At which pressure does the mean nearest-neighbour distance of ZnAl2O4 (spinel) equal 1.904 Å, within 0.002 Å? PET-OMat-S calculations in UPET are used to answer this. Runs are available at 0, 3, 6 and 12 GPa and at no intermediate or further settings.

Starting at 6 GPa, the calculated value is 1.921 Å.

The result so far is too high. Since pressure usually brings the atoms closer together, the next run used 12 GPa, which gave 1.905 Å. This meets the target within the tolerance. The search stops here, with two runs made in total.